Setting the mean nearest-neighbour distance of RuAs2 (Pnnm) by strain along [010] under uniaxial stress

The aim is to find the strain along [010] under uniaxial stress at which RuAs2 (Pnnm) has a mean nearest-neighbour distance of 2.4533 Å to within 0.0020 Å, using PBE+SOC in the unnamed code. The settings open to us are limited to -1.5, -0.75, 0, +0.75 and +1.5 %.

We started at +0.75 %, which gives 2.4770 Å. So far the result is too high, and stretching a crystal usually moves its atoms apart. That points to 0 %, which gives 2.4652 Å. From the last two runs, a linear estimate gives roughly -0.76 %. The run at -0.75 %, the closest available, yields 2.4538 Å. That is within the tolerance of the target, so the search stops here.